### Determination of the volume per atom at which Co (Pm-3m) reaches a specified pressure

The question addressed here is what volume per atom gives Co (Pm-3m) a pressure of 17 GPa, within 2 GPa. It is answered by a sequence of RPBE calculations in VASP. Calculations are available only at the following settings: 11.278, 11.768, 12.259, 12.749, 13.24 and 13.73 Å³.

The initial setting is 13.73 Å³, and the corresponding result is −14 GPa. So far the result is too low. It is known that a smaller volume means a higher pressure. The search therefore moves to 13.24 Å³, which yields −11 GPa. The direction of the last step was correct, but its size was too small. Continuing in the same direction, the run at 12.259 Å³ gives −1 GPa. Since the value approached the target without reaching it, the next setting, 11.768 Å³, lies further in the same direction. The result is 7 GPa. A straight line through the last two runs reaches the target at about 11.15 Å³. The nearest available setting is 11.278 Å³, which gives 16 GPa. This lies within the tolerance around the target of 17 GPa, and the search ends after five runs.